This section follows a search for the pressure at which the density of NiCuPdSn (F-43m) equals 10.48 g/cm³ within 0.02 g/cm³, using PBEsol in Quantum ESPRESSO. The calculations can only be run at the following settings: 0, 2.5, 5 and 7.5 GPa.

Our first run is at 0 GPa. It gives 10.19 g/cm³. As pressure raises the density, and the present value is too low, the search moves towards 5 GPa. With this setting we obtain 10.48 g/cm³. This is within the tolerance of the target, so the search ends here.